Which shear strain between [100] and [010] brings the mean nearest-neighbour distance of ZrTi2NiSi4 (Pm) to 2.473 Å, within 0.001 Å? PET-OMat-S calculations in UPET give the answer. Settings are limited to 0, +1.5, +3 and +4.5 %.

A first run at +4.5 % yields 2.455 Å.
The opening run took the outermost setting and fell short of the target. This leaves a single direction open. Moving to +3 % gives 2.462 Å.
Drawing a straight line through the last two results puts the target near +0.6 %. The closest available setting is 0 %, which gives 2.473 Å.
The target, 2.473 Å, is reached within tolerance, so the search ends here after three runs.